# Screening crystals that contain gallium by minimum direct gap

The task is to find, among 11 crystals that contain gallium, a crystal with a minimum direct gap of 2.236 eV, to within 0.200 eV. Each candidate is calculated separately with G0W0@PBE in VASP. The crystal structures were relaxed beforehand with PBEsol, a different method from the one used for these values. Each candidate comes with a known mean atomic mass, as listed here.

| candidate | mean atomic mass (u) |
|---|---|
| AlGaIn2As4 (Cm) | 78 |
| AlGa3P4 (Pmm2) | 45 |
| LiGaO2 (R-3m) | 27 |
| GaIn3P4 (Amm2) | 67 |
| GaHO2 (Pmn2_1) | 26 |
| Al2GaInN4 (Pm) | 37 |
| AlGa5N6 (P3m1) | 38 |
| Ga2InAsP2 (I-4m2) | 65 |
| Al2GaInN4 (P-42m) | 37 |
| Ga4As3P (Pm) | 67 |
| ScGaCu2O4 (P-3m1) | 38 |

For crystals that contain gallium, earlier results suggest a pattern. Where the mean atomic mass is higher, the minimum direct gap is mostly smaller. We let this guide the search.

The first candidate is Ga4As3P, which gives 1.458 eV. That is too low, so next we pick a crystal with a lower mean atomic mass: Ga2InAsP2, at 65 u. It gives 1.502 eV. The value is below the target. We therefore choose AlGa3P4, which has a lower mean atomic mass of 45 u, and obtain 2.147 eV. We are now within the tolerance, so this is the crystal the search was meant to find.